**Finding the biaxial strain in the (111) plane that sets the in-plane stress of GaCo (CsCl type)**

This search looks for the biaxial strain in the (111) plane at which the in-plane stress of GaCo (CsCl type) comes to −3.05 GPa, within 0.60 GPa. Each run uses r2SCAN in VASP. Only the values -1.5, -0.75, +0.75 and +1.5 % can be sampled in the calculations.

A first run at +1.5 % yields 5.65 GPa. The last value was too high. It is known that more stretching needs more tensile stress. This points to +0.75 % as the next setting. The run gave 2.90 GPa.

A linear estimate from the last two runs puts the target near −0.87 %. The closest setting is −0.75 %. It gives −3.08 GPa. The result is within the tolerance, so the search stops. In total we made three runs.